### Finding the biaxial strain in the (100) plane at which In8TeSe6S (Cm) reaches a target effective hole mass

At what biaxial strain in the (100) plane is the effective hole mass of In8TeSe6S (Cm) 0.274 mₑ, to within 0.005 mₑ? We find out with r2SCAN+D3(BJ) calculations in the unnamed code. Runs are possible only at -1.6, -0.8, 0, +0.8 and +1.6 %.

The first run, at 0 %, gives 0.235 mₑ. The value lies below the target, and a single point gives no direction. We therefore try -0.8 % and get 0.261 mₑ. The result moves closer but still misses the target. A run further on, at -1.6 %, gives 0.285 mₑ. The target, 0.274 mₑ, falls between two neighbouring settings, -1.6 % and -0.8 %. Neither result lies within the tolerance, so no setting fits. -1.6 % comes nearest with 0.285 mₑ. By linear interpolation, the target corresponds to about -1.23 %.